The study seeks the biaxial strain in the (001) plane at which CsLaAl2Ge2 (Pmm2) has a mean nearest-neighbour distance of 2.8309 Å, within 0.0009 Å. We run SevenNet-0 in SevenNet 0.13.0 to find it. Runs are available at -1.2, 0, +1.2 and +2.4 % and at no other setting.

The first run, at 0 %, gives 2.8224 Å. The value so far is too low. Since stretching a crystal usually moves its atoms apart, the search moves to +2.4 %, which gives 2.8314 Å. This falls inside the tolerance, and no further run is needed.